The aim of this numerical experiment is to find the strain along [11-20] under uniaxial stress at which the volume per atom of LiNbS2 (P6_3/mmc) reaches 15.34 Å³, within 0.02 Å³, using PBEsol calculations in GPAW. Within the present set of calculations, the setting can take only the values -3.6, -2.4, -1.2 and 0 %, and values in between are not accessible.

A first calculation at 0 % gives a value of 15.43 Å³. As the current result is too high and stretching a crystal usually gives it more volume, the search continues on the side this indicates, with -2.4 %. That run gives 15.22 Å³. A linear estimate based on the two latest runs puts the target near -1.0 %. Running at -1.2 %, the nearest available setting, we obtain 15.33 Å³. This lies within the tolerance around the target of 15.34 Å³, so the search ends here after three runs.